# A screen of crystals that contain copper for a chosen maximum zone-centre phonon frequency without LO shift

Which of 10 crystals that contain copper has a maximum zone-centre phonon frequency without LO shift of 232.0 cm⁻¹, within 10.0 cm⁻¹? The maximum zone-centre phonon frequency without LO shift is calculated for one candidate at a time with MACE-MPA-0 in MACE 0.3.16. The mean nearest-neighbour distance of each candidate is known from earlier calculations and is listed in the following table.

| candidate | mean nearest-neighbour distance (Å) |
|---|---|
| AlCdCuO3 (P3m1) | 2.0585 |
| CuW (CsCl type) | 2.6134 |
| Al3CoNiCu (Amm2) | 2.4255 |
| CoCu2Ag3Sn2 (R3m) | 2.7429 |
| TiCu2Mo (Pmn2_1) | 2.5983 |
| LaSmCuO4 (I4mm) | 2.1882 |
| CdCu7O8 (P3m1) | 1.9752 |
| Al4NiCu2Pt (P4/mmm) | 2.5602 |
| Li2CuSb (Heusler) | 2.7496 |
| NiCu5O8 (R-3m) | 1.9461 |

In crystals that contain copper, as earlier results show, those with a larger mean nearest-neighbour distance mostly have a lower maximum zone-centre phonon frequency without LO shift. The search is directed accordingly.

Starting with Al3CoNiCu, we obtain a maximum zone-centre phonon frequency without LO shift of 359.9 cm⁻¹. Because this is too high, the search moves to CoCu2Ag3Sn2, a crystal with a larger mean nearest-neighbour distance of 2.7429 Å. Its result is 167.7 cm⁻¹. The last two results define a straight line that reaches the target at a mean nearest-neighbour distance of about 2.6367 Å. The nearest candidate still available is CuW, with 2.6134 Å, and its result is 206.1 cm⁻¹. A linear estimate from the last two results places the target near a mean nearest-neighbour distance of 2.5261 Å. The closest remaining candidate is Al4NiCu2Pt (2.5602 Å), which yields 332.5 cm⁻¹. A straight line through the last two results puts the target at a mean nearest-neighbour distance of about 2.6025 Å. Of the crystals left, TiCu2Mo comes nearest, with 2.5983 Å, and gives 226.9 cm⁻¹. This crystal matches the target of 232.0 cm⁻¹ within the tolerance and is the one that was looked for.